**Finding a crystal with a set band gap among crystals of four elements**

The aim is to find, among 16 crystals of four elements, a crystal with a band gap of 2.5 eV, to within 0.2 eV. Each candidate is calculated in turn with r2SCAN in GPAW 26.7.0. The geometries come from an earlier relaxation with PBEsol. For guidance, here is the mean atomic mass of each candidate, known beforehand.

| candidate | structure | mean atomic mass (u) |
|---|---|---|
| KNaHgTe2 | P-4m2 | 103.6 |
| Mg6Te4SeS | C2/m | 63.9 |
| CsRbGe2Cl6 | Pm | 57.6 |
| Al2Ga4AsP5 | Cm | 46.9 |
| LuGa2BiO6 | P4/mmm | 61.9 |
| Ti6SiSnB | P-6 | 49.4 |
| CsRbMnF6 | F-43m | 43.0 |
| Hf2Co4SiGe | P4/mmm | 86.7 |
| MnAlCoSi | F-43m | 42.2 |
| ScPb2PS6 | Fm-3m | 68.3 |
| Li2LuYF8 | I-4 | 35.8 |
| MnCu2SnSe4 | I-42m | 77.1 |
| HfSi2GeO8 | Cmm2 | 36.3 |
| BaTi2SnO6 | Imm2 | 44.8 |
| MgZnCdO3 | P3m1 | 41.7 |
| Ga3InAs2P2 | Cm | 67.0 |

Guide for the choice: in earlier results for crystals of four elements, crystals with a higher mean atomic mass have mostly had a smaller band gap.

The first candidate is Ga3InAs2P2, and its band gap comes out as 1.3 eV.

That is too low, so I turn to a crystal with a lower mean atomic mass: CsRbGe2Cl6, at 57.6 u. It gives 4.0 eV.

Drawing a straight line through the last two points, I expect the target at a mean atomic mass of roughly 62.8 u. I pick LuGa2BiO6 (61.9 u) and get 2.6 eV.

It matches the target of 2.5 eV, and I stop after three runs.